The strain along [111] under uniaxial stress required for a target volume per atom of AcH2 (fluorite)

For AcH2 (fluorite), the strain along [111] under uniaxial stress is sought at which the volume per atom comes to 17.007 Å³ within 0.010 Å³. The runs use r2SCAN+rVV10 in VASP. Calculations are available only at the following settings: -2.25, -1.5, -0.75 and 0 %.

The run at 0 % comes first and gives 17.083 Å³. Because stretching a crystal usually gives it more volume and the value so far is too high, -0.75 % is the setting to try next. It gives 17.004 Å³.

This is within the tolerance, which ends the search after two runs. By interpolation, the setting for exactly 17.007 Å³ is about -0.722 %.